Aim: find the strain along [100] under uniaxial stress at which CaMoS2Cl (I-4m2) has a volume per atom of 23.10 Å³ (tolerance 0.03 Å³). Method: PET-OMAD-S, run in UPET. Calculations are limited to the settings -3, -1.5, 0, +1.5 and +3 %.

Starting at 0 % gives 23.40 Å³.

As the value is too high and stretching a crystal usually gives it more volume, the search moves to -3 %. This gives 23.09 Å³.

That meets the target of 23.10 Å³ within tolerance. No further runs needed.

The runs, interpolated, would give exactly 23.10 Å³ at about -2.90 %.